Which of 11 crystals that contain phosphorus has a minimum direct gap of 0.457 eV, within 0.050 eV? The minimum direct gap is computed one candidate at a time with PBEsol+D3 in SIESTA. Geometries come from an earlier relaxation with PBE.

The table gives the mean atomic mass, known beforehand for all candidates.

```
candidate      structure  mean atomic mass (u)
AlGa2AsP2           P3m1                    51
Zn3P2           P4_2/nmc                    52
AlIn2P3             P3m1                    58
Al3Ga2As2P3          R3m                    46
Ga2InP3           Cmc2_1                    58
InP          zinc blende                    73
AlInAsP              R3m                    62
AlGa3P4             Amm2                    45
AlIn2As2P           P3m1                    73
Al2GaPN2            P2_1                    30
Ga4As3P              R3m                    67
```

Earlier results for crystals that contain phosphorus show that a higher mean atomic mass mostly goes with a smaller minimum direct gap, which guides the choice here.

Starting with AlIn2P3: 1.123 eV.

Since the value is too high, the next candidate is InP, whose mean atomic mass is higher (73 u). Result: 0.460 eV.

That is the one, so no further candidates need to be checked.